Biaxial strain in the (0001) plane as a control on the volume per atom of HfS2 (CdI2 type)

We ask at which biaxial strain in the (0001) plane the volume per atom of HfS2 (CdI2 type) reaches 20.06 Å³, within 0.10 Å³, and answer this with calculations using LDA in Quantum ESPRESSO. Only the settings -3, -1.5, 0, +1.5 and +3 % enter the calculations, so the answer must come from among them.

A first run at 0 % returns 20.64 Å³.

The search now has a value that is too high. Because stretching a crystal usually gives it more volume, it turns to −1.5 %, and this run produces 20.12 Å³.

The value now falls within the tolerance, which ends the search after two runs.